### Which of the crystals that contain gallium has the wanted shear modulus

We search 11 crystals that contain gallium for one whose shear modulus equals 38.2 GPa within 2.0 GPa. Each candidate in turn gets a calculation with PET-OMAD-S in UPET 0.3.1. Earlier calculations provide the following values of the formation energy for the candidates.

```
candidate             formation energy (eV/atom)
AlGa3B2P6 (Cm)                           -0.2820
Ti3GaN4 (Pm-3m)                          -1.4277
NaGaSi (P4/nmm)                          -0.0366
Al2GaInB2Sb6 (C2)                         0.1976
GaIn3Sb4 (P3m1)                          -0.0692
Ga2CdTe4 (I-4)                           -0.3232
Ga4Cu2P2Se3S (C2)                        -0.4631
AlGaHgTe4 (I-4)                          -0.2946
Al2Ga2In4Sb5As3 (Pm)                     -0.1260
GaIn4As5 (I-4m2)                         -0.2085
GaIn3Sb3N (Pmm2)                          0.1143
```

The choice follows a trend from earlier results for crystals that contain gallium: those with a higher formation energy mostly have a lower shear modulus.

The first candidate, AlGa3B2P6, gives 58.2 GPa. Too high, so we pick a crystal with a higher formation energy, namely GaIn3Sb4 at -0.0692 eV/atom. It yields 20.1 GPa. The last two points, on a straight line, place the target near a formation energy of -0.1703 eV/atom. We choose GaIn4As5, whose formation energy of -0.2085 eV/atom comes closest, and obtain 25.5 GPa. The results collected so far and the rule behind the search point to a formation energy between -0.2820 eV/atom and -0.2085 eV/atom. The untried candidates do not reach into this window, so the search closes without a find. Of the crystals computed, GaIn4As5 comes closest, with 25.5 GPa.